A search over pressure for a target density of AlB2As3 (P-3m1)

At which pressure does AlB2As3 (P-3m1) have a density of 4.77 g/cm³, within 0.01 g/cm³? We answer this question with PBE+D3(BJ) calculations in GPAW 26.7.0. Our runs are limited to the settings 0, 0.5, 1 and 1.5 GPa.

The search starts at 1.5 GPa, where the result is 4.80 g/cm³. So far the result is too high. We know that pressure raises the density. This points to 1 GPa, which yields 4.77 g/cm³. The result falls within the tolerance, so no further run is needed.